How to screen crystals that contain gallium for a target maximum zone-centre phonon frequency without LO shift

In this example, the question is which of 11 crystals that contain gallium has a maximum zone-centre phonon frequency without LO shift of 447.5 cm⁻¹, within 20.0 cm⁻¹. We calculate the maximum zone-centre phonon frequency without LO shift for one candidate at a time, using PBEsol in the unnamed code.

Since the bulk modulus of each candidate was calculated earlier, we can list it right away:

<table>
<tr><th>candidate</th><th>structure</th><th>bulk modulus (GPa)</th></tr>
<tr><td>Ga3In2Sb5</td><td>I-4m2</td><td>47.3</td></tr>
<tr><td>YGaO3</td><td>R32</td><td>173.2</td></tr>
<tr><td>LaGa2Pd2</td><td>I4/mmm</td><td>103.5</td></tr>
<tr><td>AlGaInAs3</td><td>P3m1</td><td>64.6</td></tr>
<tr><td>ScGaO3</td><td>R-3</td><td>201.2</td></tr>
<tr><td>Ga3InN4</td><td>I4/mmm</td><td>211.2</td></tr>
<tr><td>Sc3AlGaN5</td><td>Cm</td><td>214.5</td></tr>
<tr><td>GaInAsP</td><td>Pmm2</td><td>67.9</td></tr>
<tr><td>Ga2In4As3N3</td><td>P3m1</td><td>82.2</td></tr>
<tr><td>Ga7BN8</td><td>Pm</td><td>203.6</td></tr>
<tr><td>SrGa2Pt3</td><td>P6/mmm</td><td>143.7</td></tr>
</table>

Earlier results for crystals that contain gallium show that those with a higher bulk modulus mostly have a higher maximum zone-centre phonon frequency without LO shift. We can use this to guide the choice. First on the list is Ga2In4As3N3, which gives a maximum zone-centre phonon frequency without LO shift of 573.2 cm⁻¹. That is too high, so next is a crystal with a lower bulk modulus: Ga3In2Sb5, at 47.3 GPa. It gives 213.5 cm⁻¹. Next, we draw a straight line through the last two results. It meets the target near a bulk modulus of 70.0 GPa, so we take GaInAsP, the closest remaining candidate at 67.9 GPa, and get 319.2 cm⁻¹. So far the search has not found a match. From the results and the rule that guided the search, the crystal we want should have a bulk modulus between 67.9 GPa and 82.2 GPa, yet none of the remaining candidates falls in that range. The closest result came from Ga2In4As3N3, with 573.2 cm⁻¹.